## Finding the pressure that sets the lattice parameter c of ZrTaNb4N6 (C2/m)

For ZrTaNb4N6 (C2/m), the pressure is adjusted until the lattice parameter c comes to 5.3896 Å, within 0.0020 Å. The lattice parameter c is calculated with PBEsol in CP2K 2026.2. Runs are available only at 0, 2.5, 5 and 7.5 GPa.

The first run, at 0 GPa, gives 5.4175 Å.

The last result was too high. The next setting was chosen on the side indicated by a known effect. That effect is that pressure usually shortens the lattice parameters. With 2.5 GPa, the value is 5.4029 Å.

A linear estimate from the last two runs puts the target near 4.8 GPa. The closest setting is 5 GPa, which gives 5.3890 Å.

The search finished after three runs. The last result is within the tolerance.